**Target gap between filled and empty levels among point defects in crystals that contain copper**

This search goes through 11 point defects in crystals that contain copper to find a gap between filled and empty levels of 0.68 eV within 0.09 eV. The calculations use HSE06 in the unnamed code, one candidate at a time.

The table below gives the distance to the site's neighbours of each candidate. All values come from earlier calculations.

\begin{tabular}{lrrr}
\hline
candidate & crystal structure & defect & mean distance to neighbours (Å) \\
\hline
MgCu2SiSe4 & Pmn2\_1 & S-doped, cell of 32 atoms & 2.323 \\
MgCu2SiS4 & Pmn2\_1 & Sb-doped, cell of 32 atoms & 2.489 \\
CdCu2GeS4 & Pmn2\_1 & Ag-doped, cell of 32 atoms & 2.543 \\
Cu2HgSiTe4 & I-42m & Bi-doped, cell of 32 atoms & 2.708 \\
Mg2GaCuSe4 & I-42m & Cl-doped, cell of 40 atoms & 2.722 \\
CuAgHgGeTe4 & I-4 & Ga-doped, cell of 32 atoms & 2.633 \\
ZnCu2SiS4 & Pmn2\_1 & Ge-doped, cell of 32 atoms & 2.232 \\
CsCuC2 & P4\_2/mmc & P-doped, cell of 32 atoms & 1.619 \\
GaCuTe2 & I-42d & Zn-doped, cell of 32 atoms & 2.644 \\
Cu3PSe4 & Pmn2\_1 & S-doped, cell of 32 atoms & 2.276 \\
SrCuAs & P6\_3/mmc & 12.5\% Sn & 2.577 \\
\hline
\end{tabular}

We rely on a trend found in earlier results for point defects in crystals that contain copper. A larger distance to the site's neighbours there mostly comes with a smaller gap between filled and empty levels. This trend informs which candidate to try.

1. For Bi-doped Cu2HgSiTe4, the first candidate, the gap between filled and empty levels is 0.00 eV.
2. Since the value is too low, Sb-doped MgCu2SiS4 is taken next for its smaller distance to the site's neighbours of 2.489 Å. The result is 0.74 eV.

The crystal therefore meets the target. No further candidates were examined.